**Search among crystals of four elements for a given transverse speed of sound**

We screen 14 crystals of four elements for a transverse speed of sound of 2.658 km/s, within 0.100 km/s, calculating one candidate after another with MACE-MPA-0 in MACE.

The table lists the volume per atom of the candidates, taken from earlier calculations.

```
candidate,volume per atom (Å³)
HfWSiC (R3m),14.05
Sc8AlInN10 (P4/m),11.30
Ga2B2Sb3As (Pm),22.35
ZnAg2SnS4 (Ama2),23.65
Zr2HfNbO8 (R-3m),11.06
TiTaPb2O6 (Fm-3m),13.26
V3Co2NiSi3 (P3m1),13.65
BaCaHf2O6 (Fm-3m),14.34
YScBi2O6 (R3),15.22
LuIn2BiO6 (P-3m1),14.78
Zr3HfCr2N6 (P-62m),11.00
Ca2MgNi3H9 (P-3m1),8.42
Zr2Ti2MoC5 (R3m),11.44
NaLuZr2O6 (Fm-3m),14.11
```

Earlier results for crystals of four elements show that those with a larger volume per atom mostly have a lower transverse speed of sound, which guides the choice.

The first candidate is Ca2MgNi3H9, with a transverse speed of sound of 3.657 km/s. The value is above the target. A candidate with a larger volume per atom, TiTaPb2O6 at 13.26 Å³, gives 2.642 km/s. This is within tolerance of the target, 2.658 km/s, so this crystal is the one sought. The search took two runs.